Tuning the transverse strain of SrCaCu2Sb2 (P-3m1) by strain along [0001] under uniaxial stress

Which strain along [0001] under uniaxial stress gives SrCaCu2Sb2 (P-3m1) a transverse strain of 0.16 %? The tolerance is 0.03 %. Runs with PBE in VASP 6.6.1 settle this. Each run must use one of the settings -2, -1, +1 and +2 %.

At +1 % the result is -0.16 %. The value so far is too low. It is known that a crystal that is stretched in one direction usually shrinks across it. The next setting is chosen on the side this points to. That setting is -2 %. It gives 0.30 %. By a linear estimate, the target lies near -1.1 %. The next run uses -1 %, which is nearest. It gives 0.15 %. This is close enough to the target. No further runs are needed.